Which of 12 crystals of space group Fm-3m has a band gap of 1.86 eV, within 0.20 eV? Candidates are calculated one after another with HSE06, run in the unnamed code.

Earlier calculations give the following values of formation energy for the candidates.

| candidate | formation energy (eV/atom) |
|---|---|
| Ba2TaBiO6 | −2.56 |
| Ni6Cu2C | 0.11 |
| Fe7Cu | 0.06 |
| MnZnF6 | −2.45 |
| BaMnF6 | −3.12 |
| Ba2TaInO6 | −2.77 |
| Rh7Sn | −0.20 |
| Ba2ZrTaO6 | −3.17 |
| Ba2TaFeO6 | −2.80 |
| Au7Sn | −0.01 |
| Ba2RuBO6 | −1.57 |
| Ba2AlRuO6 | −2.33 |

Among crystals of space group Fm-3m, a higher formation energy has mostly gone with a smaller band gap in earlier results. The choice is guided by this.

1. BaMnF6 is calculated first. Its band gap comes out as 5.68 eV.
2. The result is too high, so a crystal with a higher formation energy is taken next: Ba2RuBO6, with −1.57 eV/atom. It gives 1.55 eV.
3. The result is too low, so a crystal with a lower formation energy is taken next: Ba2AlRuO6, with −2.33 eV/atom. It gives 1.88 eV.

This crystal matches the target, so the search is stopped. Total: three runs.